This section describes a search among 8 crystals that contain calcium for a minimum direct gap of 2.8 eV, within a tolerance of 0.1 eV. Each candidate was calculated in turn with rev-vdW-DF2 as implemented in Quantum ESPRESSO 7.5. From earlier calculations, the volume per atom of each candidate is known. We list these values here.

| candidate | structure | volume per atom (Å³) |
|---|---|---|
| CaCl2 | R-3m | 27.4 |
| Ca2Bi2Se5 | P-3m1 | 27.8 |
| CaPb2I6 | P3m1 | 42.0 |
| Ca3SnCl8 | P3m1 | 28.1 |
| Ca3SnI8 | P3m1 | 40.3 |
| Ca3SnBr8 | P3m1 | 32.9 |
| CaPbF4 | P4/nmm | 15.7 |
| SrCaBr4 | P4/nmm | 33.3 |

In earlier results for crystals that contain calcium, the volume per atom and the minimum direct gap mostly move in opposite directions, so that a larger volume per atom goes with a smaller minimum direct gap. We use this to pick candidates.

Starting with Ca3SnBr8, we obtain a minimum direct gap of 2.5 eV. The result falls short of the target, which points to a crystal with a smaller volume per atom. For Ca3SnCl8, with 28.1 Å³, the value is 2.9 eV. The search is complete: this is the crystal being looked for.